The aim is to find the strain along [001] under uniaxial stress at which Ba2ZrTiO6 (P4/mmm) has a density of 6.03 g/cm³ to within 0.01 g/cm³, using PET-OMat-S+D3(BJ) in UPET. The settings open to us are limited to 0, +1.5, +3 and +4.5 %.

We started at 0 %, which gives 6.08 g/cm³.

The current value is too high. As stretching a crystal usually lowers its density, +1.5 % is the sensible next step, and it gives 6.03 g/cm³.

Close enough to 6.03 g/cm³, so the search is complete.